Our aim was to identify, among 12 crystals of space group P-6m2, a crystal with an elastic constant C33 of 332.16 GPa to within 10.00 GPa. Each candidate's elastic constant C33 was calculated in turn with PET-OMat-S in UPET 0.3.1.

For each of the candidates, the mean nearest-neighbour distance is available from previous calculations, as shown below.

```
candidate,mean nearest-neighbour distance (Å)
HfV5N6,2.08
Zn3Pt3Sn2,2.72
Co7Ir,2.47
TiMoCS,2.24
CaYbMg4,3.18
Al7Ag,2.85
LiLaAg,2.97
InCu2Sn,2.62
Ti6CrAlC4,2.23
AgAuSn2,2.86
TiWPS,2.45
CaY2SnS6,2.61
```

Among crystals of space group P-6m2, a larger mean nearest-neighbour distance has generally gone together with a lower elastic constant C33 in earlier results, so the search was steered accordingly.

For InCu2Sn, the first candidate, the elastic constant C33 turned out to be 121.11 GPa. The result was too low. We therefore chose a candidate with a smaller mean nearest-neighbour distance, Ti6CrAlC4 with 2.23 Å, and obtained 332.56 GPa. This is the crystal that was sought, so the search ended here after two runs.